Goal: among 9 crystals of four elements, one with a formation energy of -0.43 eV/atom, within 0.06 eV/atom. I run PBE in SIESTA 5.4.2 on the candidates one after the other.

I list the known mean atomic mass of every candidate here:

```
candidate    structure  mean atomic mass (u)
Sr2NbInN4         C2/m                 54.87
Mg2ZnCdO4         P3m1                 36.30
NbCrW2As2         P4mm                110.40
KYZn6P5           I4mm                 51.93
LaZn2InAs       P4/nmm                 91.88
ScAlIn2O6       P4/mmm                 39.76
Ta2NbCrP4         Pmm2                 78.84
Rb2HfCdSe4       P-6m2                 97.22
Zn6Al3GaO12         Cm                 33.41
```

Previous results for crystals of four elements link a higher mean atomic mass with a higher formation energy in most cases, and I choose the next candidate with that in mind.

The first candidate is Ta2NbCrP4, and its formation energy comes out as -0.80 eV/atom.

Below target. Next candidate: LaZn2InAs, mean atomic mass 91.88 u, which is higher. It gives -0.39 eV/atom.

Close enough to -0.43 eV/atom. This is the one.